Which of the crystals that contain niobium has the desired maximum zone-centre phonon frequency without LO shift?

Our goal is a maximum zone-centre phonon frequency without LO shift of 271 cm⁻¹, within 30 cm⁻¹, and the candidates are 12 crystals that contain niobium. Each is calculated separately with PBEsol using GPAW 26.7.0. For each candidate, the mean atomic mass is known in advance, as shown in the following table.

| candidate | structure | mean atomic mass (u) |
|---|---|---|
| Ta2Nb | P-3m1 | 152 |
| NbPtSi | half-Heusler | 105 |
| TaNbBi2 | Imm2 | 173 |
| NbZn3 | Cu3Au type | 72 |
| K2NbSbO6 | Fm-3m | 39 |
| NbRu3 | Cu3Au type | 99 |
| NbB2 | P6/mmm | 38 |
| NbCu | CsCl type | 78 |
| TaNbC2 | P-6 | 74 |
| ScNbPb2O6 | Amm2 | 65 |
| K2NbBiO6 | Fm-3m | 48 |
| TaNb3N4 | Pmm2 | 64 |

Earlier results for crystals that contain niobium show that those with a higher mean atomic mass mostly have a lower maximum zone-centre phonon frequency without LO shift. This trend guides the choice of which candidate to try next.

The first candidate is TaNbBi2, and its maximum zone-centre phonon frequency without LO shift comes out as 215 cm⁻¹.

Since the value lies below the target, we turn to a crystal with a lower mean atomic mass, namely Ta2Nb with 152 u, and obtain 171 cm⁻¹.

The result for Ta2Nb moved away from the target, against the rule of thumb, so the mean atomic mass is clearly not all that counts. The search continues nonetheless. Because the last value is too low, the next candidate should have a lower mean atomic mass. NbPtSi, at 105 u, is chosen and yields 247 cm⁻¹.

This is within the tolerance around the target of 271 cm⁻¹, so the crystal sought has been found.